### A wanted band gap for LiF (rock salt) by adjusting the pressure

The aim is the pressure at which LiF (rock salt) has a band gap of 10.195 eV, to within 0.050 eV. Calculations use LDA in Elk 10.4.9. Geometries come from a prior relaxation with r2SCAN. Runs are restricted to 0, 2.5, 5, 7.5 and 10 GPa, and the search is confined to these settings.

The first run, at 0 GPa, gives 9.156 eV. The first run used the setting at one end of the range, and its result was too low. Only settings on one side remain, so the next run used 2.5 GPa, which gave 9.425 eV.

By a straight line through the last two runs, the target lies at about 9.7 GPa. Taking the nearest setting, 10 GPa, the result is 10.163 eV. At 10 GPa, the value of 10.163 eV meets the target of 10.195 eV, after three runs in all.

All runs are collected in the following table in the order they were carried out.

```
pressure (GPa)  band gap (eV)
0                       9.156
2.5                     9.425
10                     10.163
```